## Selecting among crystals of two elements by density

This search covers 16 crystals of two elements. The target density is 2.69 g/cm³, with a tolerance of 0.30 g/cm³. One candidate at a time is calculated with WC, using ABINIT.

For every candidate, the mean atomic mass is known beforehand. The following table gives it.

```
candidate            mean atomic mass (u)
SrSe (rock salt)                     83.3
WO3 (ReO3 type)                      58.0
BaAl2 (cubic Laves)                  63.8
SnC (zinc blende)                    65.4
LiO (P4_2/mnm)                       11.5
GeSn (zinc blende)                   95.7
ZrRu (CsCl type)                     96.1
YTl (CsCl type)                     146.6
NbP (I4_1md)                         61.9
IrRu (R-3m)                         146.6
YZn (CsCl type)                      77.1
Li3As (Fm-3m)                        23.9
NbP (P6_3/mmc)                       61.9
WSi2 (P6_222)                        80.0
TaAl (Cmmm)                         104.0
GeS (rock salt)                      52.3
```

Within crystals of two elements, crystals with a higher mean atomic mass mostly show a higher density. This comes from earlier results. It guides which candidate we try.

First, GeS is calculated. Its density is 4.54 g/cm³.

The value lies above the target. So the next candidate should have a lower mean atomic mass. We take Li3As, whose mean atomic mass is 23.9 u. The result is 2.80 g/cm³.

Li3As meets the target. Its value is 2.80 g/cm³.